# Finding the biaxial strain in the (0001) plane that gives ScInO3 (R3c) the wanted minimum direct gap

We look for the biaxial strain in the (0001) plane that gives ScInO3 (R3c) a minimum direct gap of 2.753 eV, within 0.010 eV. Each run is a PBEsol calculation in VASP 6.6.1. The available settings are -2, -1, 0, +1 and +2 %. No other values can be used.

At 0 %, the first run gives 2.818 eV. The result is above the target. To find the direction, we run at -1 %. This gives 2.873 eV.

We draw a straight line through the last two results. It meets the target at about +1.2 %. We run at +1 %, the closest setting we have, and get 2.754 eV. This lies within the tolerance. The search took three runs.